# Setting the mean nearest-neighbour distance of Sr6TeCN2 (P4/mmm) by pressure

For Sr6TeCN2 (P4/mmm), the pressure is sought that brings the mean nearest-neighbour distance to 2.6575 Å, within 0.0050 Å, using PBE calculations in CP2K 2026.2. Calculations are available only at 0, 1.5, 3 and 6 GPa.

The first run, at 0 GPa, gives 2.7562 Å.

The current value is too high, and pressure usually brings the atoms closer together. This points to 3 GPa as the next setting. It gives 2.6994 Å.

Drawing a straight line through the last two points puts the target near 5.2 GPa. At 6 GPa, the nearest available setting, the value is 2.6545 Å.

The value falls within the tolerance, and no further runs are needed.

All runs described above are listed below in the order they were made.

| pressure (GPa) | mean nearest-neighbour distance (Å) |
|---|---|
| 0 | 2.7562 |
| 3 | 2.6994 |
| 6 | 2.6545 |